## Which of the films that contain tellurium comes closest to a target electron affinity?

Problem: among 8 films that contain tellurium, find one with an electron affinity within 0.1 eV of 4.6 eV. Method: r2SCAN+D4, in VASP 6.6.1, calculating one candidate after another. Before these calculations, the structures were relaxed with a different method, PBEsol. The table below lists the band gap for each candidate, taken from earlier calculations.

| candidate | crystal structure | film | band gap (eV) |
|---|---|---|---|
| Ag2Te(010) | P2_1/c | 4.4 Å | 0.50 |
| CdTe(10-10) | wurtzite | 15.9 Å | 1.65 |
| MgZnTe2(11-20) | R3m | 8.8 Å | 2.67 |
| TeO2(101) | P4_32_12 | 8.1 Å | 2.66 |
| SrTe(110) | rock salt | 18.7 Å | 1.77 |
| HgTe(10-10) | wurtzite | 16.0 Å | 0.43 |
| LiTeH(110) | Pmc2_1 | 3.7 Å | 3.67 |
| BiSb3Te4Se2(010) | Cm | 8.4 Å | 0.92 |

Earlier calculations on films that contain tellurium show that the electron affinity mostly decreases as the band gap increases. This rule, which we apply only to films that contain tellurium, guides the choice.

A calculation for Ag2Te(010) comes first and yields 3.9 eV.

We are below the target, so we move to HgTe(10-10), with a smaller band gap of 0.43 eV. Its result is 4.6 eV.

Since this crystal meets the target, the search is finished after two runs.